# On the choice of biaxial strain in the (110) plane for a given volume per atom of ScGa3N4 (Pm-3m)

This search seeks the biaxial strain in the (110) plane for which ScGa3N4 (Pm-3m) has a volume per atom of 10.49 Å³, with a tolerance of 0.01 Å³. Each run is a SevenNet-l3i5 calculation performed in SevenNet. Within this study, a crystal can be evaluated at 0, +0.5, +1 and +1.5 % only.

Starting at 0 %, one obtains 10.38 Å³. So far the value is too low. It is known that stretching a crystal usually gives it more volume. The search therefore moves to +0.5 %, and the result is 10.45 Å³. A straight line through the last two results reaches the target at about +0.79 %. The nearest available setting, +1 %, gives 10.52 Å³. The search ends without a setting that satisfies the tolerance. Between the neighbouring settings +0.5 % and +1 % the result passes the target of 10.49 Å³, but neither is close enough. The best available is +1 %, at 10.52 Å³. Linear interpolation places the target at about +0.79 %.